The task is to find the pressure that gives TiRu (CsCl type) a density of 8.70 g/cm³ within 0.01 g/cm³. Each run is an r2SCAN calculation in VASP. Calculations can only be done at 0, 2, 4 and 6 GPa.

The first run is at 0 GPa and gives 8.55 g/cm³. So far the value is too low. The next setting follows from the fact that pressure raises the density, which points to 4 GPa. Its result is 8.70 g/cm³. That result is within the tolerance of the target, which ends the search.